### Selecting from crystals of space group P3m1 by density

I wanted to find which of 11 crystals of space group P3m1 has a density of 3.24 g/cm³, within 0.10 g/cm³, calculating the density for one candidate at a time with r2SCAN in VASP 6.6.1. Below, each candidate is shown with its mean atomic mass, known in advance.

| candidate | mean atomic mass (u) |
|---|---|
| Si3Ge | 39.22 |
| AlGa2P3 | 43.23 |
| Ga4Sb3N | 82.27 |
| Ga4Sb3P | 84.39 |
| SiGe2 | 57.78 |
| Al2GaP3 | 36.10 |
| In3P2N | 70.07 |
| Ga4Sb3As | 89.89 |
| Al2BN3 | 17.80 |
| HfSeS | 96.51 |
| AlGa2As3 | 65.20 |

Earlier results for crystals of space group P3m1 show that those with a higher mean atomic mass mostly have a higher density. I use this to guide the choice.

My first calculation was for Al2GaP3. It gave 2.94 g/cm³.

Since the value falls short of the target, I took AlGa2P3, whose mean atomic mass is higher at 43.23 u. The result was 3.53 g/cm³.

From a straight line through the last two results, the target lies at a mean atomic mass of about 39.73 u. The run for Si3Ge, the nearest remaining candidate at 39.22 u, gave 3.15 g/cm³.

This crystal is the one I was looking for.